## Exercise: the density of AlP (zinc blende) as a function of the share of P replaced by As

Problem: at which share of P replaced by As does the density of AlP (zinc blende) reach 2.62 g/cm³, within 0.08 g/cm³? We answer this with GFN1-xTB calculations in tblite. Calculations are available only at the following settings: 0, 25, 50, 75 and 100 %.

The first run, at 0 %, gives 2.24 g/cm³. Here the first result is too low, and it came from an extreme setting. That leaves settings on one side only. Taking 25 % next, we obtain 2.67 g/cm³. With this result inside the tolerance, the search ends after two runs. An interpolated estimate for exactly 2.62 g/cm³ is about 22.1 %.